At which pressure does the density of ZrSnPb2O6 (Amm2) reach 8.875 g/cm³, within 0.020 g/cm³? This is answered with r2SCAN calculations in VASP. Runs are available only at 0, 3, 6 and 9 GPa.

Run 1 at 0 GPa yields 8.384 g/cm³.

Pressure raises the density. With the value too low, the next run uses 6 GPa and gives 8.717 g/cm³.

From a straight line through the two latest results, the target is expected near 8.8 GPa. At 9 GPa, the nearest setting available, the result is 8.867 g/cm³.

This is within tolerance. The search ends.

Complete run log, in sequence:

| pressure (GPa) | density (g/cm³) |
|---|---|
| 0 | 8.384 |
| 6 | 8.717 |
| 9 | 8.867 |